**Search for a target work function among films that contain germanium**

We looked for a work function of 4.7 eV, within 0.1 eV, among 10 films that contain germanium. One candidate at a time was calculated with PBE in GPAW.

For each candidate, the mean nearest-neighbour distance has been calculated previously. The values are collected below.

| candidate | crystal structure | film | mean nearest-neighbour distance (Å) |
|---|---|---|---|
| TaGe2(0001) | P6_222 | 11.3 Å | 2.62 |
| HfTaNbGe6(001) | – | 14 Å, Hf at the surface | 2.69 |
| TiTaSiGe(100) | Pmn2_1 | 3.5 Å | 2.57 |
| MnGeSn(100) | P4/nmm | 4.3 Å | 2.65 |
| WSiGe(010) | Cmmm | 12.1 Å | 2.60 |
| HfTiSi2Ge2(100) | C2 | 4.4 Å | 2.55 |
| CaYAgGe(100) | C2/m | 16.6 Å | 2.89 |
| Ge2SnPb(11-20) | P3m1 | 6.7 Å | 2.74 |
| Pd2SiGe(100) | Pmn2_1 | 3.5 Å | 2.36 |
| SrAlGe(11-20) | P-6m2 | 10.8 Å | 2.80 |

For films that contain germanium, earlier results indicate that the work function is mostly smaller where the mean nearest-neighbour distance is larger. The choice of candidates follows this trend.

The first candidate was CaYAgGe(100), with a work function of 2.9 eV. The last result fell short of the target. We therefore moved to a smaller mean nearest-neighbour distance and calculated HfTiSi2Ge2(100) (2.55 Å), obtaining 4.2 eV. The last two results define a straight line that reaches the target at a mean nearest-neighbour distance of about 2.42 Å. The nearest remaining candidate, Pd2SiGe(100) with 2.36 Å, gave 4.7 eV. It is therefore the crystal that was looked for. The search required three runs.